Goal of this workflow: a band gap of 1.797 eV (within 0.008 eV) for BiSBr (Pnma), reached by adjusting the strain along [010] under uniaxial stress. Each run is an LDA calculation in GPAW. The structures used here were relaxed beforehand with r2SCAN+D3(BJ). Calculations are possible at 0, +1.2, +2.4 and +3.6 %, and at no other settings.

Our first setting is +1.2 %, which gives 1.749 eV. This is too low. To find out which way the value moves, we make a second run at +2.4 % and get 1.694 eV. A linear estimate from the last two runs suggests +0.2 %. The nearest setting on offer is 0 %, and it gives 1.800 eV. That is close enough to 1.797 eV, and the search ends after three runs.